For PbZrO3 (Amm2), the pressure is sought at which the lattice parameter a comes to 4.0597 Å (within 0.0030 Å). Calculations with LDA in VASP were used for this. The available settings are limited to 0, 1.5, 3 and 6 GPa.

A first calculation was made at 1.5 GPa, giving 4.0724 Å. The value so far is too high. Since pressure usually shortens the lattice parameters, the next run uses 3 GPa, which gives 4.0590 Å. The result is close enough to the target of 4.0597 Å, and two runs were needed in total.